## Mg10GeBi (C2): finding the right biaxial strain in the (001) plane for a target volume per atom

We want the volume per atom of Mg10GeBi (C2) at 23.111 Å³, within 0.030 Å³, and need the biaxial strain in the (001) plane that gets us there. Method: PBE, program: VASP. The available settings are limited to 0, +0.8, +1.6 and +2.4 %, and the answer must be sought among these.

At +2.4 % the first run comes out at 23.458 Å³.
With the value too high and knowing that stretching a crystal usually gives it more volume, we step over to +0.8 %. That run gives 23.113 Å³.
Close enough to 23.111 Å³, so we're done.